Matching a target volume per atom within crystals of space group Pmmm that contain platinum

Using PBEsol in VASP 6.6.1, I calculate the volume per atom of 14 crystals of space group Pmmm that contain platinum one at a time until one reaches 11.06 Å³ within 0.10 Å³. The table below lists the mean atomic mass of each candidate, which is already known.

| candidate | mean atomic mass (u) |
|---|---|
| TiTaPtRu | 131.2 |
| Fe3Ni5Pt4 | 103.4 |
| Mn2FeNi12Pt | 66.6 |
| MnNi5CuPt | 75.9 |
| Fe2Co2Ni2PdPt | 81.1 |
| MnFeNiPt | 91.1 |
| Zn4Cu2AuPt | 97.6 |
| NiPtW2 | 155.4 |
| GaPtRe2 | 159.3 |
| MnCo2Pt | 92.0 |
| NbAlCoPt | 93.5 |
| Fe11NiPt4 | 90.8 |
| FeCoPt2 | 126.2 |
| Mn2GaPt | 93.7 |

In earlier results for crystals of space group Pmmm that contain platinum, the volume per atom was mostly larger when the mean atomic mass was higher. This guides the search.

1. The first candidate is MnCo2Pt, with a volume per atom of 11.54 Å³.
2. Too high, so I move to a lower mean atomic mass and pick MnNi5CuPt (75.9 u). The result is 11.38 Å³.
3. The result is above the target. Next is Mn2FeNi12Pt, with a lower mean atomic mass of 66.6 u, which gives 11.00 Å³.

That matches the target of 11.06 Å³ within the tolerance, and I stop after three runs.